The search is for a crystal among 13 crystals that contain magnesium whose effective hole mass is 1.33 mₑ, within 0.04 mₑ. Candidates are calculated one at a time with PBE in VASP. Previous calculations provide the minimum direct gap for all candidates.

| candidate | structure | minimum direct gap (eV) |
|---|---|---|
| Mg2Zn2SeS3 | P3m1 | 1.76 |
| Mg3ZnSe4 | Cm | 2.01 |
| Mg2Zn2TeSe3 | Fmm2 | 1.53 |
| Mg4PTe2Br | Pmm2 | 1.33 |
| MgTe | P6_3mc | 2.34 |
| MgZn3Te2S2 | P3m1 | 0.50 |
| MgBe3O4 | Amm2 | 5.27 |
| MgO | rock salt | 4.49 |
| Mg4ZnO5 | C2/m | 3.68 |
| Mg2ZrSnS6 | R3 | 1.04 |
| Y2Mg3Bi4 | P-43m | 1.24 |
| Mg3HgTe4 | R3m | 0.67 |
| MgZn4Se5 | R3m | 1.28 |

Previous results for crystals that contain magnesium show minimum direct gap and effective hole mass rising mostly together, those with a larger minimum direct gap having a larger effective hole mass. This guides the selection. The first candidate is Mg3HgTe4, whose effective hole mass comes out as 0.20 mₑ. Too low a result calls for a larger minimum direct gap. The choice falls on MgBe3O4, whose minimum direct gap is 5.27 eV, and it gives 1.31 mₑ. With this result the search is complete after two runs, and this crystal is the one sought.